A target formation energy among crystals that contain ruthenium

Among 9 crystals that contain ruthenium, one with a formation energy of 0.38 eV/atom, within 0.07 eV/atom, is sought. Candidates are calculated one at a time with SevenNet-l3i5 in SevenNet 0.13.0.

Earlier calculations give the mean nearest-neighbour distance of each candidate, as listed below.

| candidate | structure | mean nearest-neighbour distance (Å) |
|---|---|---|
| Co2NiRuSi8 | P4/mmm | 2.333 |
| Ba2TiRuO6 | P4/mmm | 2.182 |
| PtRu11 | Pmm2 | 2.655 |
| Ru6GePb | P-6m2 | 2.698 |
| Al3Ni2Ru | P-3m1 | 2.519 |
| KLaRu2O6 | P4/mmm | 2.137 |
| Ti3Ru4 | I4/mmm | 2.576 |
| SrRuO3 | C2/m | 2.138 |
| TiNb3Ru4 | Cmmm | 2.680 |

Earlier results for crystals that contain ruthenium link mean nearest-neighbour distance and formation energy: where the mean nearest-neighbour distance is larger, the formation energy is mostly higher. This rule guides the search.

The first candidate is TiNb3Ru4, and its formation energy comes out as -0.34 eV/atom. That lies below the target. Choosing a larger mean nearest-neighbour distance leads to Ru6GePb, at 2.698 Å, which gives 0.33 eV/atom. This crystal is the one that was looked for, so the search ends here.